At which share of N replaced by As does the lattice parameter a of GaN (wurtzite) reach 3.1778 Å, within 0.0400 Å? Calculations with PBEsol in VASP answer this. We are restricted to runs at 0, 12.5, 50, 87.5 and 100 %.

The search begins with a run at 12.5 %, which gives 3.2846 Å. The first result exceeds the target. A second point is needed to see the direction, so we calculate at 87.5 % and get 3.8951 Å. The direction was wrong, so we go to the other side and run at 0 %. The result is 3.1814 Å. That result is close enough to 3.1778 Å, and the search stops after three runs.